# Solving for the strain along [110] under uniaxial stress at which Ta2Cd2O7 (Fd-3m) reaches a target volume per atom

Task: find the strain along [110] under uniaxial stress that brings the volume per atom of Ta2Cd2O7 (Fd-3m) to 12.929 Å³. The result may deviate by 0.009 Å³. We compute with PBEsol in VASP. The search is limited to the settings 0, +1, +2 and +3 %.

A run at 0 % comes first. It returns 12.760 Å³.

The value so far is too low. We know that stretching a crystal usually gives it more volume. The next setting is therefore +2 %. It gives 12.876 Å³.

A straight line through the last two runs reaches the target at about +2.9 %. The nearest available setting is +3 %. It gives 12.933 Å³.

The result is close enough to 12.929 Å³. No further run is needed.